Searching over the thickness of a film with (110) faces for a chosen band gap of BAs (zinc blende)

To find the thickness of a film with (110) faces at which the band gap of BAs (zinc blende) comes to 1.85 eV (within 0.01 eV), I ran PBE0@PBE calculations in GPAW. The crystal structures had been relaxed with PBEsol before these calculations. As for the grid, it covers 6.8, 10.1, 13.5 and 16.9 Å and nothing in between, since no other settings could be run.

I began at 16.9 Å and got 1.68 eV. With the first run at the end of the range already too low, the search could only move one way. Running 10.1 Å gave 1.79 eV. Right direction, not far enough. Going further to 6.8 Å gives 1.85 eV. That matches 1.85 eV within tolerance, so the search is done.